Using tblite and GFN1-xTB, the minimum optical phonon frequency of 10 crystals of space group R3m is calculated candidate by candidate until one reaches 58.97 cm⁻¹ within 3.00 cm⁻¹. For every candidate, the mean atomic mass is known in advance:

```
candidate  mean atomic mass (u)
Ga7As3P4                     60
ZrSi4GeN8                    28
Si8GeSn                      42
Al4GaAs5                     55
Si7Ge3                       41
Al4SbAsP2                    46
Ga2AsP                       61
Ge4Sn5C                      90
Si4SnC5                      29
AlGa3InP5                    51
```

Among crystals of space group R3m, earlier results show that the minimum optical phonon frequency is mostly lower where the mean atomic mass is higher. This rule guides the search. To start, we take Ge4Sn5C, which gives 20.62 cm⁻¹. To bring the value up, the next candidate has a lower mean atomic mass: Ga2AsP (61 u). It returns 58.87 cm⁻¹. This is the crystal we were looking for, so the search ends.